This entry seeks, among 11 crystals of space group Cm that contain phosphorus, one with an effective hole mass of 0.390 mₑ, within 0.010 mₑ. The effective hole mass is calculated for one candidate at a time with r2SCAN in GPAW 26.7.0. Below, the minimum direct gap of each candidate is given as found in earlier calculations.

| candidate | minimum direct gap (eV) |
|---|---|
| B6P5N | 2.08 |
| Al5AsP4 | 2.17 |
| Al2InAsP2 | 2.03 |
| AlIn4As4P | 0.62 |
| Li2AsPS6 | 2.08 |
| AlIn6As6P | 0.46 |
| Al2In3As3P2 | 1.34 |
| Al4AsP3 | 2.07 |
| In4As3P | 0.30 |
| Al8AsP7 | 1.89 |
| AlGaInP3 | 2.05 |

Among crystals of space group Cm that contain phosphorus, a larger minimum direct gap has mostly gone with a larger effective hole mass in earlier results, and the search uses this to choose.

1. A first calculation, for AlIn6As6P, yields 0.086 mₑ.
2. Since the result falls short of the target, Al2In3As3P2 follows, its minimum direct gap being larger at 1.34 eV. The result is 0.206 mₑ.
3. With the result too low, Al8AsP7 is chosen for its larger minimum direct gap of 1.89 eV. It returns 0.348 mₑ.
4. A straight line through the last two results puts the target at a minimum direct gap of about 2.05 eV. Of the remaining candidates, AlGaInP3 comes nearest (2.05 eV) and gives 0.289 mₑ.
5. AlGaInP3 does not follow the rule of thumb: its result lies further from the target. The minimum direct gap is only part of the picture. Since the result falls short of the target, Al5AsP4 follows, its minimum direct gap being larger at 2.17 eV. The result is 0.384 mₑ.

This crystal matches the target of 0.390 mₑ and is the one that was looked for. The search ends after five runs.